At what biaxial strain in the (0001) plane does the minimum direct gap of ZnSnO3 (R3c) reach 3.572 eV, to within 0.008 eV? We answer this with PBE0@PBE calculations in GPAW. The geometries used here come from an earlier relaxation with PBE. Calculations are available only at -3.6, -2.4, -1.2 and 0 %, so the answer has to be one of these settings.

We begin at 0 % and obtain 3.498 eV. -1.2 % comes next, because the first run sat at an extreme of the range and fell short. It gives 3.577 eV. We have thus reached 3.572 eV within the tolerance, and the search finishes here. For the record, interpolating between the runs gives about -1.12 % as the setting for exactly 3.572 eV.